Here the search runs over 14 crystals of space group C2/m: the aim is a volume per atom of 21.70 Å³, within 0.50 Å³, and each candidate is calculated on its own with r2SCAN in VASP 6.6.1. The table below gives the mean atomic mass, already known, for each of the candidates.

\begin{tabular}{lr}
\hline
candidate & mean atomic mass (u) \\
\hline
W5S8 & 90.44 \\
CdPb5Te6 & 159.50 \\
AlCuIr & 94.25 \\
Ti4FeS8 & 38.75 \\
Ta2Nb3N5 & 71.07 \\
FeSe4 & 74.35 \\
La2ScAlO6 & 44.58 \\
TiRuBi2O6 & 66.29 \\
VCrB2 & 31.14 \\
Cr2Mo2C3 & 47.42 \\
Se & 78.97 \\
Sr2HfRuO6 & 55.08 \\
Li2ScAsS4 & 32.75 \\
ZrTa5C6 & 89.00 \\
\hline
\end{tabular}

Among crystals of space group C2/m, a higher mean atomic mass has usually gone hand in hand with a larger volume per atom. That pattern steers the search.

For Se, the first crystal calculated, the volume per atom is 22.94 Å³.

To bring the value down, the next choice has a lower mean atomic mass: Ta2Nb3N5, at 71.07 u, giving 10.79 Å³.

That is too low, so the next candidate should have a higher mean atomic mass: FeSe4, with 74.35 u. It gives 20.37 Å³.

Here the search runs out of candidates. The guiding rule and the figures gathered over three runs suggest that the crystal in question ought to have a mean atomic mass between 74.35 u and 78.97 u. None of the untried crystals falls within those bounds, however. The best result remains that of Se, at 22.94 Å³.